Tuning the density of Ti4CN3 (Cmmm) by biaxial strain in the (001) plane

For Ti4CN3 (Cmmm), we need the biaxial strain in the (001) plane at which its density comes to 5.33 g/cm³ within 0.02 g/cm³. We find it with r2SCAN runs in VASP. We can run at -2, -1, 0, +1 and +2 % only.

At +2 %, the first result is 5.11 g/cm³. Next comes 0 %, chosen because stretching a crystal usually lowers its density and the value so far is too low. This run gives 5.27 g/cm³. Linearly, the last two runs point to about -0.8 %. Running at -1 %, the nearest available, yields 5.34 g/cm³. That is close enough to the target of 5.33 g/cm³, and the search stops here.